SiAsCl (Ima2): finding the pressure that gives a chosen minimum direct gap

At what pressure does the minimum direct gap of SiAsCl (Ima2) reach 0.902 eV, within 0.010 eV? Calculations with PBE+D3(BJ) in ABINIT answer this question. The available runs are limited to 0, 0.5, 1 and 1.5 GPa.

Starting at 0 GPa, we obtain 1.138 eV.

The opening run sat at one end of the range of settings. Its value is too high. This leaves only the settings on one side. The search continues with 0.5 GPa, which yields 1.052 eV.

By a linear estimate, the target lies at about 1.37 GPa. The closest setting we can use is 1.5 GPa, which gives 0.895 eV.

This lies within the tolerance. The search ends here.